Searching crystals that contain iron for a target degree of spin polarisation near the Fermi level

The aim was to find, among 14 crystals that contain iron, a crystal with a degree of spin polarisation near the Fermi level of 86.17 % within 4.00 %. Calculations used RPBE in SIESTA 5.4.2, one candidate after another. Before these calculations, the structures were relaxed with PBE. The table lists the mean atomic mass of each candidate, which was already known.

| candidate | structure | mean atomic mass (u) |
|---|---|---|
| Fe2Co4SiPb | R-3m | 72.84 |
| FeRuP | Amm2 | 62.63 |
| VFeNi3Pt3 | P-4m2 | 108.51 |
| MnFe7N2 | P4/mmm | 47.39 |
| FeCo2Ni | Pmm2 | 58.10 |
| Ga2Fe3Co3Ag2 | P4mm | 69.95 |
| FeNiC2O6 | R-3 | 23.46 |
| Fe4Ni3 | C2/m | 57.07 |
| FeCoP | Amm2 | 48.58 |
| MnFeNi6 | P4/mmm | 57.87 |
| MnFeCo2Ni4 | Pmm2 | 57.93 |
| Sc2FeCoO6 | R3 | 30.07 |
| FeCo2Pd2 | I4/mmm | 77.31 |
| Sc2FeNiO6 | R3 | 30.04 |

For crystals that contain iron, earlier results show that the degree of spin polarisation near the Fermi level is mostly lower where the mean atomic mass is higher. The search made use of this. For MnFe7N2, the first candidate, the degree of spin polarisation near the Fermi level is 58.96 %. To raise the result, we chose FeNiC2O6, whose mean atomic mass is lower (23.46 u). This gives 100.00 %. A straight line through the last two results puts the target at a mean atomic mass of about 31.52 u. Of the remaining candidates, Sc2FeCoO6 comes nearest (30.07 u). It gives 88.95 %. This is the crystal that was sought.